Which of 9 films that contain nitrogen has an ionisation energy of 3.805 eV, within a tolerance of 0.080 eV? To answer this, the ionisation energy is computed for each candidate in turn with PBEsol in VASP. For each candidate the mean nearest-neighbour distance is known from prior calculations, as set out below.

```
candidate         crystal structure                     film  mean nearest-neighbour distance (Å)
Sc4AlN5(010)                   Immm                    4.4 Å                                2.096
Ga3AlN4(11-20)                 P3m1                    6.3 Å                                1.858
In2PN(11-20)                    R3m                    5.7 Å                                2.213
ScAlN2(010)                    C2/m                    4.5 Å                                1.985
Y2ScInN4(11-20)                R-3m                    8.4 Å                                2.218
LiMgN(101)                 P4_2/mmc                   11.5 Å                                2.088
Si15As2N18(0001)                  –   7 Å, As at the surface                                1.789
ZnGeN2(11-20)                  P3m1                    6.4 Å                                1.839
Al5In2N7(110)                     –  11 Å, In at the surface                                1.908
```

Earlier results for films that contain nitrogen show that those with a larger mean nearest-neighbour distance mostly have a lower ionisation energy, and this tendency guides the choice of candidates. The search begins with Sc4AlN5(010), for which the calculation gives 3.565 eV. Since the value falls short of the target, the search turns to a crystal with a smaller mean nearest-neighbour distance, namely LiMgN(101) (2.088 Å). The result is 3.258 eV. For LiMgN(101), the result moved away from the target in spite of the rule of thumb. Evidently the mean nearest-neighbour distance is not all that matters, and further candidates are considered. Since the value falls short of the target, the search turns to a crystal with a smaller mean nearest-neighbour distance, namely ScAlN2(010) (1.985 Å). The result is 3.845 eV. With this value the search is complete, as this crystal meets the requirement.